# Candidates among crystals that contain lanthanum with a prescribed elastic constant C11

We sought, among 10 crystals that contain lanthanum, one with an elastic constant C11 of 314.6 GPa, within 8.0 GPa. The elastic constant C11 was calculated for one candidate at a time, using SevenNet-l3i5 in SevenNet. Values of the formation energy from earlier calculations are available for all candidates and are collected in the table below.

| candidate | formation energy (eV/atom) |
|---|---|
| La2In8Co (P4/mmm) | -0.38 |
| La3ZrO (Pm-3m) | -1.00 |
| RbLaRu2O6 (P4/mmm) | -1.65 |
| La2AlRuO6 (P4/mmm) | -2.62 |
| LaLuAl2O6 (P4/mmm) | -3.22 |
| LaSe (rock salt) | -2.00 |
| NaLaZr2O6 (P4/mmm) | -3.09 |
| RbLaZr2O6 (P4/mmm) | -3.11 |
| KLaZr2O6 (P4/mmm) | -3.13 |
| KLaHf2Se6 (P4/mmm) | -1.36 |

Guided by earlier results for crystals that contain lanthanum, candidates were chosen on the basis that a higher formation energy mostly goes with a lower elastic constant C11 among them.

For KLaHf2Se6, the first candidate, the calculated elastic constant C11 is 117.4 GPa.

The result falls short of the target. Moving to a lower formation energy, we calculated LaLuAl2O6 (-3.22 eV/atom) and obtained 316.1 GPa.

Accordingly, this is the crystal being sought, found after two runs.